The aim here is to find the pressure at which TiCu2PbO4 (I-4m2) has a mean nearest-neighbour distance of 2.06 Å, give or take 0.01 Å, using calculations with PBE in GPAW. Only certain settings are open to the calculations here, namely 0, 5, 10 and 20 GPa.

Starting at 0 GPa, we obtain 2.10 Å.
At this point the value is too high. It is well established that pressure usually brings the atoms closer together, so 10 GPa is the sensible next step. It gives 2.06 Å.
That lies within the tolerance, and no further runs are needed.